For NbVS4 (Cmmm), a lattice parameter b of 8.097 Å is wanted, within 0.007 Å. The pressure that gives it is found from LDA calculations in SIESTA 5.4.2. Calculations can be carried out at 0, 2, 4 and 8 GPa, and at no other settings.

The first run is made at 0 GPa. It gives 8.228 Å. The present value is too high. The side to search is set by a known relation: pressure usually shortens the lattice parameters. Accordingly 4 GPa is used. It yields 8.153 Å. The last two runs are joined by a straight line. It meets the target at about 7.0 GPa. At 8 GPa, the nearest setting, 8.092 Å is found. The run at 8 GPa gives 8.092 Å. The target is met. The search took three runs.

The runs are collected in the table below. They are given in the order in which they were carried out.

| pressure (GPa) | b (Å) |
|---|---|
| 0 | 8.228 |
| 4 | 8.153 |
| 8 | 8.092 |